Band gap of ZrHfSe2S2 (single layer) and the biaxial strain in its plane required for a given value

Which biaxial strain in its plane gives ZrHfSe2S2 (single layer) a band gap of 1.95 eV, to a tolerance of 0.02 eV? Runs with HSE06@PBE in GPAW settle the question. Before these calculations, the structures were relaxed with PBE. The available runs are limited to the settings 0, +1, +2 and +3 %.

The initial run is made at 0 % and gives 1.58 eV. The search began at the end of the range. That first value was too low. So the remaining settings all lie on one side. Next comes +2 %, which gives 1.84 eV. A linear estimate from the last two results places the target near +2.8 %. The closest setting that can be used is +3 %, which yields 1.96 eV. The result meets the target within the tolerance, and the search stops here, after three runs.